Which of 10 films that contain magnesium has an ionisation energy of 6.295 eV, within 0.090 eV? The ionisation energy is calculated with HSE06 in the unnamed code, one candidate at a time. All calculations used structures relaxed beforehand with PBEsol. Earlier calculations already provide the band gap for each candidate. These values are:

| candidate | crystal structure | film | band gap (eV) |
|---|---|---|---|
| MgZnBeP2(11-20) | – | 8 Å, Be at the surface | 1.915 |
| MgZnCdP2(11-20) | – | 8 Å, Cd at the surface | 1.013 |
| La2MgHfSeO5(11-20) | – | 11 Å, Se at the surface | 3.762 |
| MgZnO2(010) | C2/m | 7.5 Å | 2.381 |
| MgZnSe2(11-20) | R3m | 8.2 Å | 3.325 |
| MgGaInO4(11-20) | R3m | 8.4 Å | 3.347 |
| Mg2SiSnN4(100) | I-4 | 11.8 Å | 0.580 |
| MgZn4Se4S(11-20) | R3m | 6.0 Å | 3.137 |
| MgCd3Ge4N8(010) | – | 14 Å, Mg at the surface | 2.319 |
| La2MgHfSO5(11-20) | – | 11 Å, S at the surface | 4.229 |

The search draws on a trend seen earlier for films that contain magnesium: a larger band gap mostly comes with a higher ionisation energy.

1. For MgZnBeP2(11-20), the first candidate, the ionisation energy comes out at 5.364 eV.
2. Below target, so the search moves to MgZn4Se4S(11-20), with a larger band gap (3.137 eV), and obtains 6.374 eV.

With this result the crystal in question is found, after two runs.